The pressure at which Al2Ga6Te3Se3S2 (Pm) reaches a given minimum direct gap

This part of the data set asks at which pressure the minimum direct gap of Al2Ga6Te3Se3S2 (Pm) reaches 1.28 eV, within 0.02 eV. The answer comes from calculations with HSE06@PBE in GPAW. All crystal structures in this set come from an earlier relaxation with r2SCAN+D3(BJ). Within this data set, results can only be looked up at 0, 1.5, 3, 4.5 and 6 GPa.

The first setting tried is 0 GPa, and the result is 1.60 eV. The first run used a setting at one end of the available range, and its value came out too high. Only settings on one side of it remain, so the next run uses 1.5 GPa. It gives 1.48 eV. A linear estimate from the last two runs gives about 4.0 GPa. The next run is therefore at 4.5 GPa, the nearest available setting, and the result is 1.24 eV. The results at 1.5 GPa and 4.5 GPa enclose the target. The run at 3 GPa, between them, gives 1.33 eV. The search stops here without a setting that fits. The neighbouring settings 3 GPa and 4.5 GPa give results on both sides of 1.28 eV, but both are outside the tolerance. The closer of the two is 4.5 GPa, with 1.24 eV. A straight line between them suggests about 3.8 GPa as the point where the target would be met.

All runs from this section appear in the table that follows, listed in the order they were made.

\begin{tabular}{lr}
\hline
pressure (GPa) & minimum direct gap (eV) \\
\hline
0 & 1.60 \\
1.5 & 1.48 \\
4.5 & 1.24 \\
3 & 1.33 \\
\hline
\end{tabular}